# Selection of a crystal by Fermi velocity from crystals that contain gallium

Among 8 crystals that contain gallium, a crystal with a Fermi velocity of 8.55 ×10⁵ m/s, within 0.07 ×10⁵ m/s, was sought by calculating the Fermi velocity of one candidate after another with optB88-vdW in CP2K. The atomic positions and cell shapes had been optimized beforehand with PBEsol.

The candidates are listed below together with their known mean atomic masses.

```
candidate          mean atomic mass (u)
GaTlTeSe (P4mm)                   120.2
LiGa2Ir (Heusler)                  84.7
GaAgTeSe (Cm)                      96.0
GaInTeSe (P4mm)                    97.8
GaAuTeSe (P4/mmm)                 118.3
GaAgTeSe (P4mm)                    96.0
Li2GaPt (F-43m)                    69.7
GaInSbN (Pmm2)                     80.1
```

The choice was guided by earlier results for crystals that contain gallium, in which a higher mean atomic mass usually accompanied a lower Fermi velocity.

The search begins with LiGa2Ir, which gives 8.05 ×10⁵ m/s. Since the value falls short of the target, the next candidate is GaInSbN, whose mean atomic mass is lower at 80.1 u. Its result is 7.48 ×10⁵ m/s. Against the general tendency, GaInSbN lies further from the target, indicating that other factors besides the mean atomic mass play a part. Since the value falls short of the target, the next candidate is Li2GaPt, whose mean atomic mass is lower at 69.7 u. Its result is 8.59 ×10⁵ m/s. Its result meets the target of 8.55 ×10⁵ m/s within the tolerance, which identifies it as the crystal sought.